Using Quantum ESPRESSO 7.5 with PBEsol, runs for NiPd2PtGe4 (Pm) at different values of share of Ge replaced by Si are made until the volume per atom comes within 0.1 Å³ of 14.3 Å³. Available settings for the runs: 0, 25, 50, 75 and 100 %, and no others.

Run 1, at 0 %, comes out at 15.3 Å³. With the starting run at the edge of the range and its value too high, all remaining candidates lie on one side. Result for 50 %: 14.6 Å³. Drawing a straight line through the two latest results puts the target at about 71 %, so 75 % is used as the nearest available setting. Result: 14.3 Å³. This meets the tolerance. Search finished.